Among 11 crystals of space group Amm2 that contain tellurium, I search for a density of 5.493 g/cm³ within 0.100 g/cm³, using PET-OMat-S in UPET 0.3.1 for one candidate after another. For all candidates, the mean atomic mass is known in advance:

| candidate | mean atomic mass (u) |
|---|---|
| Li6SbPTe8 | 75.95 |
| Ga2In6Te7S | 109.60 |
| Sn2Pb6Te5Se3 | 147.22 |
| CdSn2Pb3Te3Se3 | 132.60 |
| Zn4Te2SeS | 78.47 |
| Mg7PbTe2Se6 | 69.15 |
| K6SbPTe8 | 88.01 |
| Na6SbPTe8 | 81.97 |
| Hg4TeSeS2 | 134.13 |
| Rb6SbPTe8 | 105.40 |
| MgCd2HgTe4 | 120.01 |

In earlier results for crystals of space group Amm2 that contain tellurium, the density mostly rises with the mean atomic mass, so a higher mean atomic mass points to a higher density. I picked candidates on that basis.

I start with Li6SbPTe8, whose density comes out at 4.480 g/cm³.

That is too low, so I take a crystal with a higher mean atomic mass next: K6SbPTe8, with 88.01 u. It gives 3.681 g/cm³.

Contrary to the rule of thumb, K6SbPTe8 took the value further from the target. The mean atomic mass clearly does not decide everything, and I go on. Since the value is below the target, I choose MgCd2HgTe4, whose mean atomic mass is higher at 120.01 u. Its result is 5.532 g/cm³.

With this result, the search is complete. This is the crystal I was after.